## Setting the maximum atomic spin moment of Fe (bcc) by means of the biaxial strain in the (001) plane

The question here is at which biaxial strain in the (001) plane the maximum atomic spin moment of Fe (bcc) reaches 2.377 μB, within 0.005 μB. I answered it with PBE calculations in Quantum ESPRESSO. I could run the calculations only at the following settings: 0, +1, +2 and +3 %.

A first run at +1 % resulted in 2.295 μB. As the result was below the target and its direction of change was not yet known, I tried +2 % next and obtained 2.323 μB. The change was in the right direction but too small. A run at +3 % gave 2.376 μB. This is within the tolerance, so the search ended there after three runs.